At which biaxial strain in the (010) plane does the density of CaSO4 (Cmcm) come to 3.302 g/cm³, within 0.010 g/cm³? To answer this, LDA calculations are run in CP2K at several settings. Runs are available only at the following settings: -4.5, -3, -1.5 and 0 %.

The first run, at -1.5 %, gives 3.160 g/cm³.

The next setting follows from the fact that stretching a crystal usually lowers its density. Since the value so far is too low, the run is made at -3 %, and the result is 3.232 g/cm³.

A linear estimate from the last two results places the target near -4.5 %. The next run is therefore at -4.5 %, the closest setting available, and it gives 3.304 g/cm³.

That is close enough to the target of 3.302 g/cm³, and the search stops after three runs.